Which of these 14 crystals that contain lead has a maximum zone-centre phonon frequency without LO shift of 485.8 cm⁻¹, within 30.0 cm⁻¹? The maximum zone-centre phonon frequency without LO shift is calculated with PET-MAD-S 1.6 in UPET 0.3.1, one candidate at a time.

The bulk modulus of each candidate comes from earlier calculations and is collected in the following table.

| candidate | structure | bulk modulus (GPa) |
|---|---|---|
| Cd2PbSe3 | P-3m1 | 59.34 |
| Li2In3Sn2Pb | Pmmm | 40.99 |
| Si14GePb | P-42m | 79.75 |
| Cd5PbTe6 | C2/m | 47.43 |
| GePbC2 | P3m1 | 131.27 |
| La2Au2GePb | P3m1 | 66.98 |
| Pb2BrN | R-3m | 55.85 |
| SiSnPb | Pm | 46.22 |
| Si3Ge4Pb | Pm | 65.37 |
| Ge7Pb | Amm2 | 54.36 |
| Si5PbN8 | Pm | 170.28 |
| Si11Pb | Cm | 78.11 |
| SiSn2Pb | P-4m2 | 44.41 |
| Si3Pb3N8 | R3 | 145.08 |

Earlier results for crystals that contain lead show that those with a higher bulk modulus mostly have a higher maximum zone-centre phonon frequency without LO shift, which helps guide the choice.

First up is GePbC2, with a result of 718.3 cm⁻¹. That is above the target. Next comes Si14GePb, with a lower bulk modulus of 79.75 GPa, and it gives 495.5 cm⁻¹. So this is the crystal in question, and the search stops after two runs.